## Matching a wanted formation energy within a set of crystals that contain tantalum

Here we have 10 crystals that contain tantalum. We want one whose formation energy is -0.53 eV/atom, give or take 0.09 eV/atom. The runs use PBE in VASP, one candidate at a time. The mean nearest-neighbour distance of every candidate is known from earlier calculations. Here they are.

| candidate | mean nearest-neighbour distance (Å) |
|---|---|
| Ta4VC5 (R-3m) | 2.201 |
| TaPO (P2_1/c) | 2.181 |
| TaAl2Ni (I-4m2) | 2.693 |
| Ba2TaRuO6 (Fm-3m) | 2.191 |
| Ti6TaNbSi8 (Fmmm) | 2.600 |
| ZrTi2TaSi4 (Pm) | 2.519 |
| TaInS2 (P-6m2) | 2.585 |
| Ca2TaSbO6 (I4/m) | 2.119 |
| TaCo (CsCl type) | 2.666 |
| Ti2Ta2CN (Cmmm) | 2.102 |

The mean nearest-neighbour distance helps us here. In earlier results for crystals that contain tantalum, crystals with a larger mean nearest-neighbour distance mostly also had a higher formation energy.

The search begins with Ca2TaSbO6, which gives -2.46 eV/atom. This lies below the target. So we move to a larger mean nearest-neighbour distance. TaCo has 2.666 Å and gives -0.12 eV/atom. A linear estimate through the two most recent results gives a mean nearest-neighbour distance of about 2.570 Å. Of the candidates still available, TaInS2 lies nearest at 2.585 Å, and its result is -0.87 eV/atom. The straight line through the last two results reaches the target at a mean nearest-neighbour distance of about 2.622 Å, and Ti6TaNbSi8 (2.600 Å) is closest among those left. It gives -0.47 eV/atom. This crystal meets the target of -0.53 eV/atom. The search ends after four runs.